The question is which strain along [001] under uniaxial stress gives BaSrZr2O6 (Imm2) a volume per atom of 14.590 Å³, within 0.010 Å³. It was answered by calculations with r2SCAN in VASP. Bear in mind that we can only look at -1.2, 0, +1.2 and +2.4 %, since those are the settings for which runs can be done here.

Starting from 0 %, the first result is 14.428 Å³. The value so far is too low. Since stretching a crystal usually gives it more volume, the next setting to try is +2.4 %, which gives 14.587 Å³. The search is finished: the result lies within the tolerance, reached in two runs.